For LaAlO3 (cubic perovskite), the strain along [111] under uniaxial stress required for a transverse strain of -0.14 % within 0.03 % is located by successive PW91 runs in GPAW. Calculations are available only at the following settings: -1.6, -0.8, +0.8 and +1.6 %.

An initial run at -0.8 % gives 0.16 %. The current value is too high. Since a crystal that is stretched in one direction usually shrinks across it, the next run uses +1.6 % and gives -0.30 %. Taking the last two results as linear gives about +0.77 % for the target. The nearest available setting is +0.8 %, with -0.15 %. As this is within tolerance of the target value, no further runs are needed.